Using GPAW at the r2SCAN+D3(BJ) level, we calculate the minimum direct gap of 13 crystals of three elements one at a time until a value of 1.377 eV, within 0.080 eV, is found. The crystal structures had previously been relaxed with PBE+D3(BJ). For each candidate, the mean atomic mass is available in advance and is shown below.

\begin{tabular}{lrr}
\hline
candidate & structure & mean atomic mass (u) \\
\hline
HgPbSe2 & R3m & 141.43 \\
Hg3TeS2 & C2 & 132.25 \\
GaInSe2 & Pm & 85.62 \\
Al2SeS & R3m & 41.25 \\
LiH2N & I-4 & 5.74 \\
Al2SeS & P-3m1 & 41.25 \\
GeSnS4 & P2/m & 53.26 \\
AlGa5N6 & P-6m2 & 38.30 \\
Ga2TeSe & R3m & 86.50 \\
In4SeS3 & P3m1 & 79.30 \\
AgAsBr4 & C2/m & 83.73 \\
MgIn2Se4 & spinel & 81.40 \\
SbSBr & Pnma & 77.91 \\
\hline
\end{tabular}

Previous results for crystals of three elements reveal an inverse correlation: those with a higher mean atomic mass mostly exhibit a smaller minimum direct gap. This informs the order of evaluation. The initial calculation, for Al2SeS (P-3m1), returns a minimum direct gap of 2.725 eV. Since the result lies above the target, the next candidate should have a higher mean atomic mass. The choice is GaInSe2 (85.62 u), giving 0.855 eV. A straight line through the last two results places the target at a mean atomic mass of about 73.23 u. Of the remaining candidates, SbSBr (77.91 u) comes closest and gives 2.099 eV. With the value too high, a higher mean atomic mass is sought, and AgAsBr4 (83.73 u) is selected. It returns 1.345 eV. As this matches the target within the tolerance, the crystal sought has been found and the search terminates.